This search covers 12 elemental crystals. The aim is an elastic constant C33 of 190 GPa, within 20 GPa, calculated with PET-OMAD-S in UPET 0.3.1, one crystal after another.

For each candidate, the volume per atom is already known from earlier calculations. The table collects these values.

| candidate | volume per atom (Å³) |
|---|---|
| Bi (R-3m) | 34.41 |
| Re (hcp) | 14.56 |
| Ru (hcp) | 13.31 |
| As (R-3m) | 20.72 |
| Sn (P6/mmm) | 26.75 |
| Rh (hcp) | 13.47 |
| Na (hcp) | 36.42 |
| Hf (hcp) | 21.71 |
| Ge (I4/mmm) | 24.22 |
| Si (R-3) | 17.62 |
| Pd (hcp) | 14.60 |
| In (I4/mmm) | 25.81 |

For elemental crystals, earlier results link a larger volume per atom to a lower elastic constant C33 in most cases. That guides which candidate comes next.

Starting candidate Rh. Result: 477 GPa. We need a lower value and turn to Ge, with a larger volume per atom of 24.22 Å³. It returns 114 GPa. A straight line through the last two results puts the target at a volume per atom of about 21.97 Å³. Of the candidates left, Hf comes nearest (21.71 Å³) and gives 176 GPa. That matches 190 GPa, and the search ends with this crystal after three runs.